Using UPET with PET-MAD-S 1.6, we vary the biaxial strain in the (11-20) plane for HfMn2 (P6_3/mmc) until its in-plane stress comes to −1.6 GPa, within 0.4 GPa. The setting can take the values -2, -1, +1 and +2 %, and runs at intermediate settings are not possible.

We start at +2 % and obtain 3.9 GPa. The current result is too high, and more stretching needs more tensile stress. The search accordingly continues with −1 % and obtains −1.7 GPa. That meets the target of −1.6 GPa within the tolerance. The search ends after two runs.